For Si3GeC2 (Cmc2_1), the strain along [100] under uniaxial stress is sought at which the volume per atom equals 13.153 Å³ to within 0.007 Å³. Each run uses r2SCAN in VASP. Calculations are available only at -0.5, 0, +0.5 and +1 %.

We start at +0.5 %, which gives 13.239 Å³. The value so far is too high. Since stretching a crystal usually gives it more volume, the next setting is -0.5 %, which gives 13.148 Å³.

The result lies within the tolerance, so the search stops here. By interpolation, the setting for exactly 13.153 Å³ is about -0.445 %.